Which number of layers gives PtS2 (CdI2 type) the wanted minimum direct gap

PBEsol calculations in SIESTA are used to find at which number of layers the minimum direct gap of PtS2 (CdI2 type) equals 1.9 eV, within 0.1 eV. PBE+D3(BJ) was used beforehand to relax the crystal structures. Calculations can be carried out only at the following settings: 1, 2, 3 and 4 layers.

The first run, at 4 layers, gives 1.0 eV. With the first run at the end of the available range and its result too low, all remaining candidates lie on one side. 3 layers is tried next and gives 1.1 eV.

The last step went the right way but not far enough, so the next run is at 2 layers, further on. It gives 1.2 eV. A run further on, at 1 layer, follows because the last step went the right way but stopped short. It gives 1.9 eV. That result lies within the tolerance, so the search stops here after four runs.

All runs described above are listed below in the order in which they were made.

| layers | minimum direct gap (eV) |
|---|---|
| 4 | 1.0 |
| 3 | 1.1 |
| 2 | 1.2 |
| 1 | 1.9 |